Which of the crystals of four elements has the wanted mean nearest-neighbour distance

Using LDA in VASP, we calculate the mean nearest-neighbour distance of 11 crystals of four elements one by one until we find a mean nearest-neighbour distance of 2.39 Å within 0.03 Å. The following table gives the known mean atomic mass of each candidate.

| candidate | mean atomic mass (u) |
|---|---|
| Mg2PbPBr3 (P4/mmm) | 75.21 |
| B4Sb2AsN (R3m) | 46.96 |
| AlCuC2O6 (R-3) | 21.05 |
| Ba2TiMnO6 (P4/mmm) | 47.35 |
| LiNb2AgO6 (R3) | 39.66 |
| La2AlBiO6 (Fm-3m) | 60.98 |
| Sn2Pb3TeSe4 (I4mm) | 130.25 |
| CaHfCo5Ni5 (Cmm2) | 67.22 |
| Mg2ZnSeS2 (Cm) | 42.85 |
| ScHfInCo2 (Cmmm) | 91.23 |
| Co4NiCuS8 (F-43m) | 43.89 |

In earlier work on crystals of four elements, crystals with a higher mean atomic mass mostly had a larger mean nearest-neighbour distance. We rely on this trend, within crystals of four elements, to pick the next candidate. Our first candidate, La2AlBiO6, gives 2.08 Å. With the value too low, the next choice is Mg2PbPBr3, which has a higher mean atomic mass of 75.21 u and gives 2.81 Å. A linear estimate from the last two points suggests a mean atomic mass near 67.02 u. The closest remaining candidate is CaHfCo5Ni5, at 67.22 u, which gives 2.38 Å. So this is the crystal we were looking for.